Which of 8 crystals that contain zinc has a formation energy of −0.25 eV/atom, within 0.05 eV/atom? The formation energy is calculated with PBEsol in CP2K, one candidate at a time.

Previous calculations provide the volume per atom for each candidate, shown in the table.

```
candidate     structure  volume per atom (Å³)
Zn2Pt      antifluorite                16.992
ZnIn2SnO6         P-6m2                13.047
Zn3P2             P-3m1                16.346
ZnSiN2           Pna2_1                10.367
Mg3ZnO4            Cmmm                 9.651
ZnCdSn2O6            R3                12.549
ZnSiSb2           I-42d                27.936
Ti2ZnPd          P4/mmm                15.202
```

In earlier results for crystals that contain zinc, volumes per atom and formation energies mostly rise together: a larger volume per atom, a higher formation energy. The selection follows this trend.

First run: Mg3ZnO4, giving −2.40 eV/atom.

Since that is too low, ZnSiSb2, with a larger volume per atom of 27.936 Å³, is next. Result: 0.08 eV/atom.

The value exceeds the target, so the next candidate has a smaller volume per atom. Zn2Pt, at 16.992 Å³, gives −0.27 eV/atom.

This crystal matches the target value −0.25 eV/atom, so the search stops after three runs.